Among 10 crystals that contain oxygen, which has a band gap of 3.981 eV, within 0.300 eV? To find out, we calculated the band gap of one candidate at a time with r2SCAN+D3(BJ) in VASP. Before these calculations, the structures were relaxed with a different method, r2SCAN. Before the search, the mean atomic mass of each candidate was already available. It is listed below.

```
candidate  structure  mean atomic mass (u)
SiGeSn2O8       Pmmm                 38.84
CsO2          I4/mmm                 54.97
Si3SnO8         P2/m                 27.58
Ba2SnPbO6     P4/mmm                 69.66
MgCuO2        P4/mmm                 29.96
MgBe3O4        I-42m                 14.42
MgZn4O5         R-3m                 36.58
CaSO4           Cmcm                 22.69
GeO2        P4_12_12                 34.88
CdPbO3          R-3c                 73.52
```

Earlier results for crystals that contain oxygen show that those with a higher mean atomic mass mostly have a smaller band gap. We use this to guide the choice of candidates. A first calculation for SiGeSn2O8 gives 1.812 eV. The result falls short of the target, which points to a crystal with a lower mean atomic mass. For CaSO4, with 22.69 u, the value is 6.924 eV. Fitting a straight line to the last two results gives a mean atomic mass of about 31.99 u for the target. The next candidate is MgCuO2 (29.96 u), the nearest one remaining, which gives 0.000 eV. A straight line through the last two results puts the target at a mean atomic mass of about 25.78 u. Of the candidates left, Si3SnO8 comes nearest (27.58 u), and it gives 3.881 eV. That matches the target of 3.981 eV, so this is the crystal sought, found after four runs.